To find the strain along [110] under uniaxial stress at which AlGaCo2 (P4/mmm) has a volume per atom of 11.999 Å³, within 0.009 Å³, a series of PBE calculations was run in CP2K 2026.2. Only the settings 0, +1, +2 and +3 % were available for the runs.

The search begins at +2 %, with a result of 11.934 Å³.

At this point the result is too low. It is known that stretching a crystal usually gives it more volume. This points the search toward +3 %, where the value is 11.999 Å³. The value is close enough to the target, and the search ends after two runs.